# Co2PdPtSi4 (Pm): adjusting strain along [010] under uniaxial stress to reach a prescribed volume per atom

Calculations with PBE, performed in the unnamed code, are used to determine the strain along [010] under uniaxial stress at which the volume per atom of Co2PdPtSi4 (Pm) equals 13.36 Å³ to within 0.01 Å³. Calculations are available only at the following settings: -3, -2, -1 and 0 %.

At -1 %, the initial calculation yields 13.41 Å³.

The result up to this point is too high. Given that stretching a crystal usually gives it more volume, the setting -3 % is examined next. It gives 13.36 Å³. This agrees with the target of 13.36 Å³ within the tolerance, and the search ends after two runs.